We search 13 sheets that contain bromine for a band gap of 1.073 eV, with a tolerance of 0.100 eV, calculating one candidate at a time with r2SCAN+rVV10 in VASP 6.6.1. Earlier calculations have already provided the mean nearest-neighbour distance for all the candidates, which are listed here.

| candidate | form | mean nearest-neighbour distance (Å) |
|---|---|---|
| NiBr2 | 2 layers | 2.5387 |
| Hf2BrN2Cl | single layer | 2.3396 |
| TiBrO | single layer | 2.2121 |
| Bi2BrClO2 | 2 layers | 2.5852 |
| Hf2IBrN2 | single layer | 2.4094 |
| PbBr2 | 3 layers | 3.0309 |
| CrSBr | single layer | 2.4278 |
| FeBr2 | 2 layers | 2.6048 |
| PbIBr | single layer | 3.1041 |
| CrCoS2Br2 | single layer | 2.3378 |
| CdBr2 | single layer | 2.7876 |
| CrBr3 | single layer | 2.5041 |
| Hf2BrN2F | single layer | 2.2711 |

Previous work on sheets that contain bromine shows that a larger mean nearest-neighbour distance mostly comes with a larger band gap, which gives us a sensible order in which to try the candidates.

The first candidate is TiBrO, whose band gap comes out at 0.000 eV. The value lies below the target, and the next choice is therefore CrSBr, with a larger mean nearest-neighbour distance of 2.4278 Å. Its result is 1.038 eV. The target of 1.073 eV is met within the tolerance, so this is the crystal we wanted.